**Finding the strain along [100] under uniaxial stress at which PdPtSi2 (Pmn2_1) reaches a chosen volume per atom**

Our question concerns PdPtSi2 (Pmn2_1): what strain along [100] under uniaxial stress brings its volume per atom to 14.973 Å³, give or take 0.005 Å³? To find out, we run MACE-MPA-0 calculations in MACE. For this task, the runs have been set up at -1, -0.5, 0, +0.5 and +1 % and at no other settings.

At -1 %, where we start, the calculation gives 14.905 Å³. Our current result is too low, and we know that stretching a crystal usually gives it more volume. This tells us which side of the range to search, and the next run, with -0.5 %, gives 14.929 Å³. A straight line through the last two runs reaches the target at about +0.42 %. The nearest available setting is +0.5 %, and it gives 14.976 Å³. That is close enough to the target of 14.973 Å³, and the search stops after three runs.

Taken together, the calculations above make up the following list of runs, given in chronological order.

```
strain (%)  volume per atom (Å³)
-1                        14.905
-0.5                      14.929
0.5                       14.976
```